This brief records a search among 10 films that contain silver for a band gap of 1.716 eV (tolerance 0.080 eV). Each candidate is calculated in turn with VASP at the r2SCAN level.

The table below lists the mean nearest-neighbour distance of each candidate, taken from previous calculations.

```
candidate       crystal structure    film  mean nearest-neighbour distance (Å)
LaAgSb2(100)               P4/nmm   4.4 Å                               2.9390
NiAg(11-20)               WC type   6.7 Å                               2.4733
CuAgS(010)                   Pnma   5.9 Å                               2.2477
BaAgAs(11-20)            P6_3/mmc   4.5 Å                               2.7782
Ag3PS4(100)                Pmn2_1   3.8 Å                               2.1711
ZnAg3(0001)              P6_3/mmc  11.6 Å                               2.8340
Cu3Ag(111)             Cu3Au type   4.3 Å                               2.5321
Cu6Ag(001)                   C2/m  17.2 Å                               2.5131
BaAg2SnS4(010)               I222   3.6 Å                               2.4814
AlAgO2(010)                Pna2_1   6.9 Å                               1.8544
```

Among films that contain silver, a larger mean nearest-neighbour distance has in earlier results mostly gone together with a smaller band gap. The search makes use of this tendency.

Cu3Ag(111) is calculated first. Its band gap is 0.000 eV. The last value being too low, Ag3PS4(100) follows, with a smaller mean nearest-neighbour distance of 2.1711 Å. It returns 2.011 eV. Drawing a straight line through the last two points gives a mean nearest-neighbour distance of approximately 2.2241 Å. Among the candidates not yet calculated, CuAgS(010) (2.2477 Å) is nearest, and it gives 1.753 eV. This crystal therefore meets the requirement, and the search concludes after three runs.